So, for LiGaSeS (I2_12_12_1), we're looking for the biaxial strain in the (001) plane where the mean nearest-neighbour distance comes out at 2.3665 Å, within 0.0007 Å. Each run is a PBEsol calculation in GPAW. Before guessing, remember that the setting can only be -1.5, -0.75, 0, +0.75 and +1.5 %, because those are the runs we are able to do.

We start at -1.5 % and get 2.3591 Å. We are too low at this point. The physics helps here: stretching a crystal usually moves its atoms apart. So we move to 0 %, and that gives 2.3660 Å. Close enough to 2.3665 Å, and the search ends after two runs.